# Searching crystals of space group Pmn2_1 for the desired minimum optical phonon frequency

Which of 10 crystals of space group Pmn2_1 has a minimum optical phonon frequency of 27.02 cm⁻¹, within 3.00 cm⁻¹? The candidates were calculated one at a time with LDA in CP2K to answer this.

The candidates are listed below together with their mean atomic mass, known in advance.

<table>
<tr><th>candidate</th><th>mean atomic mass (u)</th></tr>
<tr><td>GaAlSb2</td><td>85.06</td></tr>
<tr><td>Ge7C</td><td>65.05</td></tr>
<tr><td>ZrTiN</td><td>51.03</td></tr>
<tr><td>Si3Ge</td><td>39.22</td></tr>
<tr><td>FeSbAs</td><td>84.18</td></tr>
<tr><td>In2PBr</td><td>85.13</td></tr>
<tr><td>CrCS</td><td>32.02</td></tr>
<tr><td>Al2SbAs</td><td>62.66</td></tr>
<tr><td>Bi2PICl2</td><td>107.79</td></tr>
<tr><td>Al2AsP</td><td>39.96</td></tr>
</table>

Earlier results for crystals of space group Pmn2_1 show that those with a higher mean atomic mass mostly have a lower minimum optical phonon frequency, and this guided the choice of candidates.

1. For CrCS, the first candidate, the calculated minimum optical phonon frequency is 75.81 cm⁻¹.
2. Being too high, the result leads to FeSbAs, a candidate with a higher mean atomic mass of 84.18 u. Its calculation gives 96.57 cm⁻¹.
3. With FeSbAs, the value moves away from the target rather than toward it, so the mean atomic mass cannot be the whole story. The search therefore continues. To bring the value down, the search moves to a higher mean atomic mass and takes Bi2PICl2 (107.79 u), which gives 27.33 cm⁻¹.

This crystal meets the target within the tolerance and ends the search.